Tuning the lattice parameter c of Si5Sn (P3m1) by varying the share of Sn replaced by C

Search over share of Sn replaced by C for Si5Sn (P3m1), target lattice parameter c 9.854 Å within 0.040 Å, using PBE in the unnamed code. Choice of setting is restricted to 0, 25, 50, 75 and 100 %.

At 50 % the result is 9.262 Å. The result is too low. To find the direction, a run at 75 % follows: 9.094 Å.

Wrong direction. Next 25 %, on the other side: 9.506 Å. The step went the right way but not far enough. 0 % gives 9.852 Å. This lies within tolerance. No further runs are needed.